Among 12 crystals that contain tantalum, a crystal is sought whose density equals 6.7 g/cm³ to within 0.4 g/cm³. Candidates are calculated one after the other with LDA in SIESTA.

Prior to the search, the mean atomic mass of each candidate is known. These values are given below.

```
candidate                  mean atomic mass (u)
TaVCN (P-6m2)                              64.5
TaNbP2 (Pc)                                84.0
TaVO5 (P2_1/m)                             44.6
Ta2WCN2 (Amm2)                             97.6
TaNbCN (Imm2)                              75.0
Ta2C (CdI2 type)                          124.6
TaNb3O8 (Cmmm)                             49.0
HfTa3CN3 (Pm-3m)                           96.9
ZrTa2Nb2MoN6 (P-6)                         68.2
Ca2TaO4 (Cmce)                             46.4
LiTaO3 (cubic perovskite)                  47.2
Ca2YTaF12 (C222)                           36.1
```

For crystals that contain tantalum, earlier results indicate that the density is mostly higher where the mean atomic mass is higher. The choice of the next candidate follows this.

1. The search begins with TaNbCN, which gives 11.5 g/cm³.
2. Since the value is too high, a candidate with a lower mean atomic mass follows, namely TaVO5 with 44.6 u. The calculation gives 5.9 g/cm³.
3. A straight line through the last two results puts the target at a mean atomic mass of about 48.9 u. Of the remaining candidates, TaNb3O8 comes nearest (49.0 u), and it gives 7.1 g/cm³.

This crystal is the one looked for, and no further candidates need to be examined.